**Screening crystals of two elements for a target entropy at 298 K**

Which of 10 crystals of two elements has an entropy at 298 K of 33.37 J/(K·mol of atoms), to within 0.60 J/(K·mol of atoms)? We calculate the entropy at 298 K with PBEsol in VASP, one candidate at a time.

Below is the mean nearest-neighbour distance of each candidate, taken from earlier calculations.

```
candidate    structure  mean nearest-neighbour distance (Å)
BeTe       zinc blende                                2.430
GaRh         CsCl type                                2.594
LuB2            P6/mmm                                2.106
TaPt              Pmma                                2.776
Hf3Be         P6_3/mmc                                2.870
TaRh3       Cu3Au type                                2.720
YHg          CsCl type                                3.175
LuMg         CsCl type                                3.186
AlAg          I4_1/amd                                2.813
LiPt3       Cu3Au type                                2.706
```

For crystals of two elements, earlier results suggest that mean nearest-neighbour distance and entropy at 298 K mostly rise together. A candidate with a larger mean nearest-neighbour distance is therefore likely to have a higher entropy at 298 K, and we choose accordingly.

Starting with YHg, we obtain 50.60 J/(K·mol of atoms). Too high, then, and so the next candidate should have a smaller mean nearest-neighbour distance. We take GaRh (2.594 Å) and find 33.25 J/(K·mol of atoms). This is the crystal we were looking for, and the search ends here after two runs.